**A search for a given effective hole mass among crystals of space group Cm**

In this exercise, the effective hole mass of 10 crystals of space group Cm is calculated one at a time with PBEsol in VASP 6.6.1 until one comes within 0.04 mₑ of 0.65 mₑ.

From earlier calculations, the band gap is already known for each candidate:

| candidate | band gap (eV) |
|---|---|
| LuScC3N6 | 1.9 |
| LaY3O6 | 4.0 |
| Si4SnC5 | 0.9 |
| B6PN5 | 1.0 |
| ScGa3In2N6 | 1.1 |
| ScAl2Ga2InN6 | 2.0 |
| Al2GaSb2P | 0.7 |
| ZnCd7S8 | 1.1 |
| YAl3Ga2N6 | 2.4 |
| Zr5HfN6O3 | 1.7 |

The choice is guided by earlier results for crystals of space group Cm, where a larger effective hole mass is mostly found together with a larger band gap. We start with LaY3O6. Its effective hole mass comes out as 1.03 mₑ. With the value above the target, YAl3Ga2N6 is chosen for its smaller band gap of 2.4 eV. It yields 1.48 mₑ. For YAl3Ga2N6, the value moved the wrong way. The band gap alone does not decide the outcome, so we keep going. Since the result is too high, we pick a crystal with a smaller band gap, namely Si4SnC5 (0.9 eV), and get 0.62 mₑ. This crystal matches the target of 0.65 mₑ within the tolerance, so it is the one we were looking for.